At which thickness of a film with (11-20) faces does the density of states near the Fermi level of ZrHfCO (R3m) attain 0.36 states/eV per atom, within a tolerance of 0.01 states/eV per atom? This question is addressed by r2SCAN calculations in the unnamed code. All calculations were performed on structures previously relaxed at the PBEsol level. In the present work, only the settings 4.9, 6.5, 8.1 and 9.7 Å were accessible to calculation.

The search starts at 4.9 Å and returns 0.54 states/eV per atom.

A result that is too high at the outermost setting leaves only one direction open. The subsequent run therefore used 8.1 Å, for which the value was 0.48 states/eV per atom.

The direction was right but the step too small. A run at 9.7 Å, further along, gives 0.36 states/eV per atom.

The value thus meets the target of 0.36 states/eV per atom within the stated tolerance, and the search ends here after three runs.

All runs described above are collected in the table below, in chronological order.

```
thickness (Å)  DOS within 0.2 eV of the Fermi level (states/eV per atom)
4.9                                                                 0.54
8.1                                                                 0.48
9.7                                                                 0.36
```